### VCo2MoP4 (P-6m2): density against strain along [0001] under uniaxial stress

Question: at which strain along [0001] under uniaxial stress does the density of VCo2MoP4 (P-6m2) reach 6.56 g/cm³, within 0.01 g/cm³? We answer this with LDA calculations in GPAW 26.7.0. Runs are only possible at -1.5, 0, +1.5 and +3 %.

The search begins at 0 %, with a result of 6.53 g/cm³. The last result is too low. The relevant physics is that stretching a crystal usually lowers its density. −1.5 % lies on the side this suggests. Its result is 6.56 g/cm³. This value is close enough to the target of 6.56 g/cm³. The search took two runs.